Which of 15 crystals that contain germanium has a Young's modulus of 158 GPa, within 9 GPa? The Young's modulus is calculated for one candidate at a time, with SevenNet-l3i5 in SevenNet 0.13.0. The formation energy of each candidate, known from earlier calculations, is listed in the following table.

```json
[
  {"candidate": "GeCO4", "structure": "I-4", "formation energy (eV/atom)": -1.277},
  {"candidate": "SiGePb2O8", "structure": "C2/m", "formation energy (eV/atom)": -1.324},
  {"candidate": "W2MoSi4Ge2", "structure": "Imm2", "formation energy (eV/atom)": -0.261},
  {"candidate": "Si2Ge3Sn3", "structure": "Cm", "formation energy (eV/atom)": 0.072},
  {"candidate": "Hf2SiGeO8", "structure": "I-4", "formation energy (eV/atom)": -2.850},
  {"candidate": "Pd4Pt2Si2Ge", "structure": "Amm2", "formation energy (eV/atom)": -0.616},
  {"candidate": "CdCu2GeTe4", "structure": "Ama2", "formation energy (eV/atom)": -0.181},
  {"candidate": "Pt2SiGe3", "structure": "Pn-3m", "formation energy (eV/atom)": -0.346},
  {"candidate": "HfGe3Sn4", "structure": "P3m1", "formation energy (eV/atom)": 0.188},
  {"candidate": "Ta2GeC", "structure": "P3m1", "formation energy (eV/atom)": 0.037},
  {"candidate": "LaTiGe2", "structure": "Cmcm", "formation energy (eV/atom)": -0.706},
  {"candidate": "Ge3Sn4Pb", "structure": "P3m1", "formation energy (eV/atom)": 0.073},
  {"candidate": "Si2GeSn3", "structure": "P3m1", "formation energy (eV/atom)": 0.120},
  {"candidate": "Hf4Si2GeSnO16", "structure": "P-4m2", "formation energy (eV/atom)": -2.813},
  {"candidate": "PdIrGe", "structure": "P4/nmm", "formation energy (eV/atom)": -0.270}
]
```

In the earlier results for crystals that contain germanium, the Young's modulus was mostly lower for crystals whose formation energy is higher. This trend guided the order in which candidates were examined.

Hf4Si2GeSnO16 is calculated first. A Young's modulus of 197 GPa is obtained. A crystal with a higher formation energy is required, as the last value is too high. SiGePb2O8, whose formation energy is -1.324 eV/atom, yields 195 GPa. The last value lies above the target. Moving to a higher formation energy, LaTiGe2 (-0.706 eV/atom) is calculated, and 72 GPa is obtained. A straight line through the last two results puts the target at a formation energy of about -1.138 eV/atom. Of the remaining candidates, GeCO4 comes closest with -1.277 eV/atom, and it gives 91 GPa. The search was stopped after four runs. A formation energy between -1.324 eV/atom and -1.277 eV/atom is expected for the wanted crystal, as inferred from the results collected and from the rule followed in the search. None of the candidates left untried lies in that interval. Of the crystals computed, SiGePb2O8 came closest, with 195 GPa.